Selecting from crystals that contain nitrogen by minimum direct gap

Using VASP 6.6.1 with PBE0, we screen 8 crystals that contain nitrogen one by one for a minimum direct gap of 2.180 eV within 0.200 eV. Geometries come from an earlier relaxation with rev-vdW-DF2.

The table gives the known mean atomic mass of every candidate.

\begin{tabular}{lr}
\hline
candidate & mean atomic mass (u) \\
\hline
CaInH2N (P-6m2) & 34.18 \\
Al2PN (P-6m2) & 24.74 \\
BN (P-6m2) & 12.41 \\
BN (zinc blende) & 12.41 \\
Al3B5N8 (Pmm2) & 15.44 \\
BN (P6\_3/mmc) & 12.41 \\
Al3Ga5N8 (Pmm2) & 33.85 \\
AlBN2 (P-6m2) & 16.45 \\
\hline
\end{tabular}

The choice is guided by earlier results for crystals that contain nitrogen: those with a higher mean atomic mass mostly have a smaller minimum direct gap.

The calculation begins with AlBN2 and yields 4.413 eV. The result exceeds the target. Next is Al2PN, with a higher mean atomic mass of 24.74 u, which yields 2.481 eV. To lower the result, the next candidate has a higher mean atomic mass: Al3Ga5N8 at 33.85 u, yielding 3.856 eV. The result of Al3Ga5N8 moved away from the target, against the rule of thumb, so the mean atomic mass is not all that counts. The search continues. Since the value lies above the target, we turn to CaInH2N, whose mean atomic mass is higher at 34.18 u. It gives 2.248 eV. This is the crystal sought, found after four runs.